Searching among films with (010) faces for a target ionisation energy

For a set of 12 films with (010) faces, the task is to find one with an ionisation energy of 5.494 eV, within 0.100 eV. Candidates are calculated one by one with r2SCAN in the unnamed plane-wave code. For each candidate, the mean nearest-neighbour distance was already available from earlier calculations:

<table>
<tr><th>candidate</th><th>crystal structure</th><th>film</th><th>mean nearest-neighbour distance (Å)</th></tr>
<tr><td>Si2N2O(010)</td><td>Cmc2_1</td><td>8.3 Å</td><td>1.640</td></tr>
<tr><td>Al2Ga3InSb6(010)</td><td>Cm</td><td>19.7 Å</td><td>2.667</td></tr>
<tr><td>Sc2InN3(010)</td><td>Immm</td><td>6.9 Å</td><td>2.230</td></tr>
<tr><td>Cu2GeSe3(010)</td><td>Cc</td><td>11.9 Å</td><td>2.370</td></tr>
<tr><td>MgVO3(010)</td><td>Cmcm</td><td>10.1 Å</td><td>1.815</td></tr>
<tr><td>SrW2O6(010)</td><td>C2/m</td><td>17.6 Å</td><td>1.941</td></tr>
<tr><td>Mg2ZnHgO4(010)</td><td>Amm2</td><td>12.0 Å</td><td>1.967</td></tr>
<tr><td>ZnHg2Te3(010)</td><td>Imm2</td><td>6.7 Å</td><td>2.701</td></tr>
<tr><td>Zn4CdTeSe4(010)</td><td>Imm2</td><td>4.1 Å</td><td>2.419</td></tr>
<tr><td>Zr2SeO3(010)</td><td>–</td><td>10 Å, Se at the surface</td><td>2.207</td></tr>
<tr><td>TaGaO4(010)</td><td>P2/c</td><td>11.2 Å</td><td>1.895</td></tr>
<tr><td>Nb2Cu3O8(010)</td><td>P-1</td><td>4.8 Å</td><td>1.859</td></tr>
</table>

The next candidate was chosen using a trend from earlier results for films with (010) faces: a larger mean nearest-neighbour distance mostly goes with a lower ionisation energy. We start with Sc2InN3(010), which gives an ionisation energy of 4.124 eV. Because this is too low, we move to a smaller mean nearest-neighbour distance and calculate Nb2Cu3O8(010), whose mean nearest-neighbour distance is 1.859 Å. This gives 8.191 eV. A linear estimate from the last two results points to a mean nearest-neighbour distance of about 2.105 Å. The closest remaining candidate is Zr2SeO3(010), with 2.207 Å, which gives 6.795 eV. The closest result in this search was 6.795 eV for Zr2SeO3(010). Based on the rule used and on all results so far, the wanted crystal needs a mean nearest-neighbour distance between 2.207 Å and 2.230 Å, and none of the remaining candidates has one. The search therefore ends without finding it.